Finding a crystal with a chosen density among crystals of two elements

Out of 17 crystals of two elements, I looked for one with a density of 10.061 g/cm³, within 0.400 g/cm³. Each candidate was calculated in turn using SevenNet-0 in SevenNet 0.13.0. The mean atomic mass of each candidate is already known and is listed in the table below.

```
candidate   structure  mean atomic mass (u)
CrGe            P2_13                  62.3
Ta2Mo            Fmmm                 152.6
La5Sb3       P6_3/mcm                 132.5
NiCu3      Cu3Au type                  62.3
Li3In2          P-3m1                  50.1
Ge3N4          P6_3/m                  39.1
MnPd        CsCl type                  80.7
Ta2Si          I4/mcm                 130.0
SiGe3            Imm2                  61.5
VN          rock salt                  32.5
CuBr         wurtzite                  71.7
GaPt3      Cu3Au type                 163.7
YPb3       Cu3Au type                 177.6
TiN           WC type                  30.9
GaSn             Imm2                  94.2
HgTe         P6_3/mmc                 164.1
ZnAl             Pmma                  46.2
```

The choice of candidates was guided by earlier results for crystals of two elements, in which a higher mean atomic mass is mostly accompanied by a higher density. I began with CuBr, which gives 5.149 g/cm³. The value is below the target, so the next candidate has a higher mean atomic mass. This is La5Sb3 (132.5 u), which gives 6.656 g/cm³. The result falls short of the target, so YPb3 was chosen for its higher mean atomic mass (177.6 u). It gives 10.080 g/cm³. This lies close enough to the target of 10.061 g/cm³, so the search ended with this crystal after three runs.